## Finding the biaxial strain in the (001) plane that gives Si7SnC8 (Pm) the wanted minimum direct gap

We looked for the biaxial strain in the (001) plane at which the minimum direct gap of Si7SnC8 (Pm) comes to 2.57 eV, give or take 0.01 eV. All runs were done with HSE06@PBE in GPAW 26.7.0. These calculations start from structures that were relaxed with PBE beforehand. Keep in mind that results exist only at -1.5, -0.75, 0, +0.75 and +1.5 %.

Starting at -0.75 %, we get 2.44 eV.

This is too low. A single run can't tell us which way to move, so the next run is at 0 %, giving 2.51 eV.

A straight line through the last two runs reaches the target at about +0.64 %. The nearest available setting is +0.75 %, which gives 2.57 eV.

That counts as a match for the target, and the search ends here after three runs.